### Ba2HgBi2 (Ibam): solving for the share of Ba replaced by Sr at a wanted volume per atom

The aim is the share of Ba replaced by Sr at which Ba2HgBi2 (Ibam) has a volume per atom of 35.836 Å³ (tolerance 0.200 Å³). Runs were done with PBEsol in VASP. The setting can only take the values 0, 25, 50, 75 and 100 %.

Starting at 100 % gives 34.731 Å³. Too low at the extreme setting means the remaining settings are all on one side. The next run uses 50 % and returns 36.709 Å³. From a linear estimate the target lies at about 72 %, so next is 75 %, the closest available. It gives 35.736 Å³. That is close enough to 35.836 Å³ to be within the tolerance, so no further runs are needed.